This search goes through 16 crystals of four elements to find a mean nearest-neighbour distance of 2.8946 Å, within 0.0400 Å. We calculate the mean nearest-neighbour distance with PET-OMat-S in UPET 0.3.1 for one crystal at a time.

We start from the mean atomic mass of each candidate, which the table gives:

| candidate | mean atomic mass (u) |
|---|---|
| LiMgCo12P8 (P-6m2) | 44.8 |
| ZrTa2Nb2N5 (R-3m) | 70.9 |
| Al2Ga2Sb3As (Amm2) | 79.2 |
| VWCl2F6 (Fm-3m) | 42.0 |
| VSi4SnC4 (P3m1) | 33.0 |
| AlGa4In3Sb8 (Pm) | 101.5 |
| LiCe2ZnIn2 (P-6m2) | 97.0 |
| Mn2AlCo4Ge (P4/nmm) | 55.7 |
| Li2AlAgN2 (Pmn2_1) | 29.5 |
| HfTiTa2O8 (Cmm2) | 59.7 |
| MnCoTe2S2 (Pm) | 72.2 |
| Li2La2Si2Ge (Cmc2_1) | 60.1 |
| NbAlCoRu (P4mm) | 70.0 |
| AlIn4As3P2 (I-4m2) | 77.3 |
| ZnBe3Se3S (R3m) | 45.2 |
| CdPb2Te2Se (I4/mmm) | 143.5 |

To choose among the candidates, the search uses what earlier results show for crystals of four elements, namely that a higher mean atomic mass mostly comes with a larger mean nearest-neighbour distance.

A first calculation for VSi4SnC4 yields 1.9634 Å. Since the value is too low, we choose AlGa4In3Sb8, with a higher mean atomic mass of 101.5 u. The calculation gives 2.7231 Å. The value falls short, so the search moves to a higher mean atomic mass. CdPb2Te2Se, at 143.5 u, returns 2.8888 Å. With this result, the search has found the crystal it needs.